The task: find one of 9 crystals of space group P-4m2 whose Grüneisen parameter is 0.395, within 0.020. We calculate candidates one by one with PET-OMAD-S in UPET. The table below shows the shear modulus for each candidate, taken from earlier calculations.

| candidate | shear modulus (GPa) |
|---|---|
| Y3GaN4 | 30.0 |
| Zn2TeSe | 25.4 |
| Nb2FeRuSb2 | 68.3 |
| GeSnPb2 | 14.2 |
| B2SbP | 91.2 |
| Cd3HgS4 | 16.1 |
| Ga3InP4 | 38.4 |
| ScAlN2 | 61.5 |
| Ga3InSb4 | 23.5 |

We draw on earlier results for crystals of space group P-4m2. In these, a higher shear modulus mostly means a larger Grüneisen parameter. That steers the choice. The search begins with ScAlN2, at a Grüneisen parameter of 0.787. Too high. Ga3InP4 has a lower shear modulus, 38.4 GPa. Its result is 0.653. We need a lower value, so we move to a lower shear modulus. Ga3InSb4 has 23.5 GPa and gives 0.658. The result for Ga3InSb4 moves away from the target. This goes against the rule of thumb. So the shear modulus is not all that counts. The search goes on. We need a lower value, so we move to a lower shear modulus. GeSnPb2 has 14.2 GPa and gives 0.394. This is within the tolerance of the target, and the search stops after four runs.